At which biaxial strain in the (100) plane does Zr2TiPtSi4 (Pm) have a volume per atom of 16.307 Å³? A deviation of up to 0.030 Å³ is accepted. The search uses r2SCAN calculations run in VASP. The set of accessible settings is limited to -1, 0, +1 and +2 %.

The first run is made at 0 %. It gives 16.125 Å³. Status: the value is too low. Known relation: stretching a crystal usually gives it more volume. Next setting: +2 %. Result: 16.470 Å³. The last two results define a straight line. It meets the target near +1.1 %. The next run is at +1 %, the nearest available setting, and gives 16.303 Å³. This matches the target of 16.307 Å³ closely enough. The search ends.